The target is a minimum direct gap of 3.976 eV for RbKIBr (P4/mmm), within 0.006 eV. We calculate with PBEsol in VASP 6.6.1 to locate the biaxial strain in the (110) plane that gives it. Runs are available at -1.6, -0.8, 0, +0.8 and +1.6 % and at no other setting.

At -0.8 %, the first calculation yields 4.013 eV. Since the value exceeds the target and one run gives no direction, we add a run at -1.6 %. It returns 4.036 eV.

The linear estimate from the last two runs points to about +0.49 %, so we run at +0.8 %, the closest available setting. It yields 3.961 eV. From the last two runs, a linear estimate puts the target at about +0.32 %. The run at 0 %, the nearest available setting, returns 3.989 eV. The search ends without a suitable setting. The target of 3.976 eV lies between the results for 0 % and +0.8 %, which are neighbours, but neither falls within the tolerance. The closest is 0 %, with 3.989 eV, and a straight line between the two results reaches the target at about +0.37 %.